The question here is which of 9 films that contain germanium reaches an ionisation energy of 5.5 eV, give or take 0.1 eV. We calculated the ionisation energy one candidate at a time, using LDA in Quantum ESPRESSO. All crystal structures come from an earlier relaxation with r2SCAN.

Here are the band gaps of all the candidates, as found in earlier calculations.

```
candidate,crystal structure,film,band gap (eV)
GeSnTeSe(11-20),R3m,10.5 Å,0.5
Si6GeC(11-20),R3m,3.7 Å,0.6
SiGeO4(001),P-42_1m,5.6 Å,2.9
GeSe2O6(010),P2_1/c,7.0 Å,3.4
Ge2TeSe(010),Cm,12.1 Å,0.7
GeO2(001),P4_12_12,10.8 Å,2.1
SiGe(0001),P-6m2,"19.3 Å, H-capped",0.4
Al2Ge2O7(001),C2/c,9.1 Å,3.4
ZrGeO4(001),I4_1/a,10.5 Å,3.8
```

For films that contain germanium, a larger band gap usually goes along with a higher ionisation energy, based on earlier results. This helped us choose the next candidate. We started with SiGeO4(001), which gives 8.3 eV. The result is too high. GeSnTeSe(11-20), with a band gap of 0.5 eV, is a candidate with a smaller band gap, and it gives 4.9 eV. The linear estimate from the last two results is a band gap of about 0.9 eV. We chose Ge2TeSe(010), the nearest of those left at 0.7 eV, and got 5.1 eV. The value is below the target, so we picked GeO2(001), which has a larger band gap (2.1 eV). Its result is 8.3 eV. We made four runs in total and did not find the crystal we were after. From what we have seen so far, and following the rule that guided the search, its band gap should be somewhere between 0.7 eV and 2.1 eV. Unfortunately, no candidate we have not tried yet lies between those two values. The best we managed was 5.1 eV, for Ge2TeSe(010).